Runs with PBE in VASP are used to find the pressure at which Ta2Nb2CN3 (P4/mmm) reaches a lattice parameter a of 4.418 Å. A deviation of up to 0.002 Å is accepted. We can run at 0, 2, 4, 6 and 8 GPa. No other settings are possible.

First run: at 0 GPa, the value is 4.437 Å. The value so far is too high. We know that pressure usually shortens the lattice parameters. This points to 2 GPa as the next setting. It gives 4.427 Å. Drawing a straight line through the last two results gives about 3.8 GPa. The nearest setting we can use is 4 GPa. There the value is 4.418 Å. This is within the tolerance of the target, 4.418 Å. The search ends here, after three runs.

The following table collects every run, in order of execution.

```
pressure (GPa)  a (Å)
0               4.437
2               4.427
4               4.418
```